## Share of Cd replaced by Zn required for a target volume per atom in CdSnO2 (Cm)

The question was at which share of Cd replaced by Zn the volume per atom of CdSnO2 (Cm) reached 17.8 Å³, within 0.2 Å³. It was answered with SevenNet-l3i5+D3(BJ) calculations in SevenNet 0.13.0. Runs were available for 0, 33.3, 66.7 and 100 %, and only for these.

The search began at 33.3 %, which gave 18.1 Å³. Since the result was too high and a single run gave no direction, a second run followed at 100 %. The result was 16.5 Å³. With the target between the values at 33.3 % and 100 %, the setting 66.7 % was chosen from between them. It gave 17.2 Å³. No setting met the tolerance. The target of 17.8 Å³ lay between the results for the neighbouring settings 33.3 % and 66.7 %, but neither was close enough. The closest was 33.3 %, with 18.1 Å³, and a straight line between the two results reached the target at about 44 %.

The runs described above are listed below in the order in which they were carried out.

| share replaced (%) | volume per atom (Å³) |
|---|---|
| 33.3 | 18.1 |
| 100 | 16.5 |
| 66.7 | 17.2 |